Finding a target effective hole mass among crystals that contain zirconium

This entry searches 12 crystals that contain zirconium for an effective hole mass of 0.374 mₑ, within 0.050 mₑ. Each candidate is calculated in turn with mBJ in VASP 6.6.1. Structures were relaxed beforehand with r2SCAN.

Earlier calculations give the band gap of each candidate. They are listed below.

```
candidate       structure  band gap (eV)
ZrTiPb2O6           Fm-3m          3.107
ZrSnO3               P4mm          2.113
Sr3ZrHfTiO9          Amm2          3.586
Zr3GeO8              Pmmm          2.805
ZrSnPb2O6            I4/m          3.365
Ca2ZrTiO6           Fm-3m          3.531
ZrSnPb2O6              Pm          3.436
NaLaZrHfO6            I-4          4.156
ZrGe3O8              C2/m          3.763
CaZrIn2O6             R32          4.107
ZrPtGe       half-Heusler          1.329
CaZrTiPbO6            I-4          3.107
```

For crystals that contain zirconium, the band gap and the effective hole mass mostly rise together. Earlier results show this. The choice of the next candidate follows it.

Starting with ZrSnO3 gives 0.639 mₑ. This is too high. A crystal with a smaller band gap is next: ZrPtGe, with 1.329 eV. It gives 0.396 mₑ. That is close enough to 0.374 mₑ. This crystal is the one looked for.